## Tuning the maximum atomic spin moment of CrAgSeS (R3m) by pressure

At which pressure does the maximum atomic spin moment of CrAgSeS (R3m) reach 3.31 μB, within 0.01 μB? This is answered here by calculations with PBE in CP2K. For reference, the available settings are 0, 1.5, 3 and 6 GPa, and no others.

The first run, at 0 GPa, gives 3.33 μB. A value above the target at the outermost setting leaves settings on one side only. The next, 3 GPa, yields 3.28 μB. The last two points define a straight line that meets the target at about 1.2 GPa. At 1.5 GPa, the closest available setting, the value is 3.30 μB. This falls within the tolerance, so the search is complete.